For SnPbO3 (cubic perovskite), the volume per atom is to be brought to 13.943 Å³, within 0.010 Å³, by choosing the strain along [001] under uniaxial stress. Calculations with CHGNet 0.3.0 in the chgnet package at different settings settle the question. Calculations are available only at -2, -1, 0, +1 and +2 %, so the answer has to be chosen from among these settings.

The first run, at 0 %, gives 14.054 Å³. We know that stretching a crystal usually gives it more volume. With the value so far too high, this tells us to continue with -2 %, and that run yields 13.939 Å³. The search is finished after two runs, since 13.939 Å³ at -2 % meets the target of 13.943 Å³.